Question: at which biaxial strain in the (001) plane does the mean nearest-neighbour distance of Cr3GaB4 (Pmmm) reach 1.9537 Å, within 0.0005 Å? Calculations with PBEsol in Quantum ESPRESSO 7.5 answer it. Runs can be made only at 0, +1.2, +2.4 and +3.6 %. Settings in between cannot be run.

The first run is at 0 %. It gives 1.9470 Å. Because stretching a crystal usually moves its atoms apart and the current value is too low, the next setting to try is +1.2 %. This yields 1.9511 Å. A straight line through the last two runs reaches the target at about +2.0 %. The nearest available setting is +2.4 %. It gives 1.9539 Å. The tolerance is met. The search stops here.